Using PBE in VASP 6.6.1, I searched for the strain along [001] under uniaxial stress that brings the density of MoSi2 (I4/mmm) to 6.245 g/cm³, within 0.010 g/cm³. The settings are limited to -2.4, -1.2, 0, +1.2 and +2.4 %, so any run has to use one of them.

I began with a run at 0 % and got 6.199 g/cm³.

The value so far is too low. Since stretching a crystal usually lowers its density, I moved to −2.4 %, which gave 6.296 g/cm³.

Drawing a straight line through the last two results, I expected the target near −1.1 %. The closest setting I could use was −1.2 %, which gave 6.247 g/cm³.

Since this lies within the tolerance, no further runs were needed. The search took three runs in total.

The runs described above appear in the table below, earliest first.

| strain (%) | density (g/cm³) |
|---|---|
| 0 | 6.199 |
| −2.4 | 6.296 |
| −1.2 | 6.247 |